The effective hole mass of 12 single layers is calculated one candidate at a time, with r2SCAN in VASP 6.6.1, until one reaches 8.16 mₑ within 0.30 mₑ. Before these calculations, each structure was relaxed with PBEsol. Earlier calculations give the band gap for each candidate, as follows.

\begin{tabular}{lr}
\hline
candidate & band gap (eV) \\
\hline
GaInS2 & 2.59 \\
Sn2TeSe & 0.67 \\
Bi4Sb2Te9 & 1.04 \\
W2Se3S & 1.83 \\
HfSn3Se6S2 & 0.59 \\
Bi3SbTe3Se3 & 1.16 \\
Zr8TeSe3S12 & 0.77 \\
MgSn3O4 & 3.05 \\
MgZnSn6O8 & 3.05 \\
Ti2Se3S & 0.67 \\
Hf3Se2S4 & 1.07 \\
Zr2SeS3 & 1.03 \\
\hline
\end{tabular}

Earlier results for single layers show that a larger band gap mostly goes with a larger effective hole mass. This guides the choice of candidates.

First candidate: Ti2Se3S. Its effective hole mass comes out as 0.48 mₑ.

The result lies below the target, so MgZnSn6O8 is tried next, as its band gap is larger (3.05 eV). It gives 8.25 mₑ.

The result is within the tolerance. This crystal is the one sought, found after two runs.